The aim is to find the biaxial strain in the (0001) plane at which the in-plane stress of BN (P6_3/mmc) reaches 7.29 GPa, within 2.00 GPa. This is determined by calculations with rev-vdW-DF2 in Quantum ESPRESSO. Results may be obtained at -1.5, -0.75, +0.75 and +1.5 %, but not at intermediate or other settings.

At +1.5 %, the first run yields 14.95 GPa.

At this stage the result was too high. It is known that more stretching needs more tensile stress. Accordingly, the search moved to +0.75 %, where the calculated value was 7.76 GPa. This satisfies the tolerance. In total the search comprised two runs.